Mean nearest-neighbour distance of GaCuTe2 (I-42d) as a function of biaxial strain in the (001) plane, and where it meets the target

Using PW91 in SIESTA, I looked for the biaxial strain in the (001) plane that brings the mean nearest-neighbour distance of GaCuTe2 (I-42d) to 2.637 Å, to within 0.001 Å. I should say that runs are possible at -1.6, -0.8, 0, +0.8 and +1.6 % and at nothing in between.

At 0 %, the first calculation gave 2.625 Å.

Up to now the value is too low. It is known that stretching a crystal usually moves its atoms apart. Following that, the search moves on to +1.6 %, where the result is 2.637 Å. This result is close enough to 2.637 Å, so no further runs are needed. The search took two runs in total.